# SiO2 (P3_121): finding the share of Si replaced by C that gives the wanted formation energy

Using PBEsol in VASP 6.6.1, I searched for the share of Si replaced by C at which SiO2 (P3_121) has a formation energy of -0.9091 eV/atom, to within 0.1000 eV/atom. The available runs cover 0, 33.3, 66.7 and 100 % and nothing in between.

Starting at 33.3 %, I obtain -2.2314 eV/atom. That is too low, and one run does not tell me which way to go, so I try 100 % next. It gives -0.8993 eV/atom. This result meets the target within the tolerance, and two runs were enough. Between the runs, the interpolated setting for exactly -0.9091 eV/atom is about 99.5 %.